# Target minimum direct gap in crystals that contain selenium

Which of 10 crystals that contain selenium has a minimum direct gap of 0.992 eV, within 0.070 eV? The minimum direct gap is calculated with PBE in CP2K, one candidate at a time. All calculations used structures relaxed beforehand with PBEsol. The following table gives the known mean atomic mass of every candidate.

```
candidate       structure  mean atomic mass (u)
K4TeSe               R-3m                    60
Zn8Cd2TeSeS8           Pm                    61
ScGe2Sb3Te4Se4         Cm                    99
Pb5Te4Se           I4/mmm                   163
Hg2TeSe                P2                   152
Cd3Se3O10            P2_1                    46
Zn5TeSe4            I-4m2                    77
KLiNb2Se4           P-3m1                    68
CdPbSe2            Pmn2_1                   119
HfSn3Se2S6             Cm                    74
```

Earlier results show a trend for crystals that contain selenium. Those whose mean atomic mass is higher mostly have a smaller minimum direct gap, and this guides the selection.

For K4TeSe, the first candidate, the minimum direct gap comes out at 2.104 eV. The result exceeds the target. Moving to a higher mean atomic mass, we take CdPbSe2 (119 u), which gives 0.957 eV. The search therefore ends: this is the crystal sought.